**Finding the share of As replaced by P that gives GaAlAs2 (Cm) a chosen volume per atom**

At which share of As replaced by P does the volume per atom of GaAlAs2 (Cm) reach 20.6 Å³, within 0.1 Å³? Calculations with PBEsol in VASP answer this. For this question the available settings are 0, 33.3, 66.7, 83.3 and 100 %. No other values can be computed.

A first run is made at 0 %. It gives 22.8 Å³. The search began at the edge of the available settings, where the result came out too high. This leaves one direction open, and the run with 66.7 % gives 21.1 Å³.

A linear estimate from the last two results places the target near 86 %, so the next run is at 83.3 %, the closest setting. It gives 20.7 Å³. This is close enough to the target to fall within the tolerance, and the search finishes with three runs.

All runs from the preceding steps appear in the table below, kept in the order in which they were made.

| share replaced (%) | volume per atom (Å³) |
|---|---|
| 0 | 22.8 |
| 66.7 | 21.1 |
| 83.3 | 20.7 |